The aim of this numerical experiment is to find the biaxial strain in the (001) plane at which the strain normal to the plane of TiH (P4_2/mmc) reaches 2.662 %, within 0.300 %, using MACE-MPA-0 calculations in MACE 0.3.16. Within the present set of calculations, the setting can take only the values -2.4, -1.2, +1.2 and +2.4 %, and values in between are not accessible.

At -1.2 %, the starting point of the search, the result is 1.452 %. As the current result is too low and a crystal that is stretched in a plane usually gets thinner across it, the search continues on the side this indicates, with -2.4 %. That run gives 2.809 %.

The result therefore agrees with the target of 2.662 % within the tolerance, and no further runs are needed. From interpolation between the runs, a value of exactly 2.662 % corresponds to a setting of about -2.27 %.